# Selecting a crystal by density among crystals of space group P-6m2

We seek, among 9 crystals of space group P-6m2, one whose density is 5.9 g/cm³ within 0.3 g/cm³, calculating the density of one candidate at a time with LDA in VASP.

Candidates and their known mean atomic mass:

| candidate | mean atomic mass (u) |
|---|---|
| LuMnIn | 114.9 |
| Ca3Mg | 36.1 |
| RbCdCO3F | 39.6 |
| CaMg3 | 28.2 |
| Cu3Ge | 65.8 |
| Tc3Sn | 102.4 |
| MgZn3 | 55.1 |
| MoTe2 | 117.0 |
| Li5Mg | 9.8 |

The choice is guided by earlier results for crystals of space group P-6m2, in which those with a higher mean atomic mass mostly also have a higher density.

First, Cu3Ge. Result: 9.0 g/cm³.

Too high. Next candidate, lower in mean atomic mass: Ca3Mg (36.1 u), with 1.8 g/cm³.

The linear estimate for the mean atomic mass is about 53.0 u, and of the remaining candidates MgZn3 comes nearest, with 55.1 u. It gives 6.0 g/cm³.

The result matches the target 5.9 g/cm³, so this is the crystal looked for. The search stops after three runs.